Target: a maximum zone-centre phonon frequency without LO shift of 322 cm⁻¹, within 6 cm⁻¹. The candidates are 9 crystals that contain platinum. Their maximum zone-centre phonon frequency without LO shift is calculated one by one with rev-vdW-DF2 in VASP. Each candidate already has a calculated bulk modulus. The values are as follows.

```
candidate,bulk modulus (GPa)
NbPtSe2S2 (P3m1),44
ZrPtSe2S2 (Pm),37
PtS2 (CdI2 type),52
PtSe2 (CdI2 type),60
PdPtSe2S2 (P2_1),46
PtTeO (P3m1),110
PtSnSe2S2 (Cm),37
PtTe2 (CdI2 type),61
HfPtSi (half-Heusler),168
```

Earlier results for crystals that contain platinum show a trend. Those with a higher bulk modulus mostly have a lower maximum zone-centre phonon frequency without LO shift. This guides the choice. The rule applies only to crystals that contain platinum.

The opening candidate is PdPtSe2S2, with a result of 361 cm⁻¹. This lies above the target. The search moves to a higher bulk modulus. The candidate is PtTe2 (61 GPa), and it gives 164 cm⁻¹. A linear estimate from the last two results points to a bulk modulus near 49 GPa. The closest candidate left is PtS2, with 52 GPa. Its result is 326 cm⁻¹. It matches the target of 322 cm⁻¹. The search stops after three runs.